**Finding the share of Si replaced by Ge that gives ZrTi2NbSi4 (Pm) a chosen lattice parameter c**

In this search, the setting that changes is the share of Si replaced by Ge, and the goal is a lattice parameter c of 6.6246 Å for ZrTi2NbSi4 (Pm), within 0.0030 Å. All runs use PBEsol in Quantum ESPRESSO 7.5. Only the following settings can be computed: 0, 6.25, 12.5 and 25 %.

Starting at 0 %, the calculation returns 6.6019 Å.

The first run already used a setting at one end of the available range, and its result came out too low. That leaves only settings on one side to try, so the next run uses 12.5 %. It gives 6.6251 Å. This result is within the tolerance, which brings the search to an end.